### A screen of films with (11-20) faces for a chosen electron affinity

Among 11 films with (11-20) faces, we looked for one with an electron affinity of 3.1 eV, within 0.1 eV. The electron affinity was calculated with r2SCAN in the unnamed code, candidate by candidate.

The table shows the band gap of the candidates, as found in earlier calculations.

| candidate | crystal structure | film | band gap (eV) |
|---|---|---|---|
| Ge3Sn(11-20) | P3m1 | 6.2 Å, H-capped | 2.016 |
| Al4C3(11-20) | R-3m | 5.0 Å | 0.484 |
| Ga2InB2Sb5(11-20) | R3m | 4.1 Å | 1.267 |
| KSrCO3F(11-20) | P-6m2 | 13.1 Å | 4.274 |
| Si2GeSn(11-20) | R3m | 10.2 Å, H-capped | 1.151 |
| MnZn4Se5(11-20) | R3m | 6.1 Å | 1.505 |
| MgZnHgTe3(11-20) | P3m1 | 6.7 Å | 1.860 |
| SiGe(11-20) | wurtzite | 9.9 Å, H-capped | 1.592 |
| ZnBe3Te2S2(11-20) | R3m | 5.8 Å | 1.981 |
| Al5As3P2(11-20) | R3m | 6.0 Å | 0.646 |
| CuScO2(11-20) | P6_3/mmc | 4.8 Å | 2.264 |

We relied on a trend seen in films with (11-20) faces. Where the band gap was larger, the electron affinity was mostly smaller. The next candidate was picked on that basis.

First came Si2GeSn(11-20). Its electron affinity was 3.5 eV.

Above the target. A crystal with a larger band gap was needed. We took SiGe(11-20) (1.592 eV), which gave 3.1 eV.

That was within the tolerance, so this crystal was the one sought. No more crystals were tried.